Calculations with PET-MAD-S 1.6 in UPET 0.3.1 were made, one candidate at a time, to find which of 11 crystals of space group Pm reached a bulk modulus of 223.4 GPa, within 4.0 GPa.

The mean nearest-neighbour distance of each candidate was already known from earlier calculations and is listed below.

```
candidate	mean nearest-neighbour distance (Å)
CsSrBr2Cl	3.09
Si11Sn5	2.44
Hf2SiGe3N8	1.83
In8Sb3P5	2.60
ZrTi3Si3Ge	2.53
Al2In2BiAs3	2.54
GaIn3P4	2.46
Si5C7	1.73
Si3Ge4Pb	2.45
GaInAsN	2.18
AlGa2BAs4	2.28
```

In selecting candidates, I relied on the trend found earlier for crystals of space group Pm: those with a larger mean nearest-neighbour distance mostly showed a lower bulk modulus. For the first candidate, Al2In2BiAs3, the calculation gave a bulk modulus of 54.6 GPa. To bring the value up, the search moved to a smaller mean nearest-neighbour distance: Si5C7, with 1.73 Å, gave 221.1 GPa. The search therefore ended with this crystal, which came within the tolerance of the target.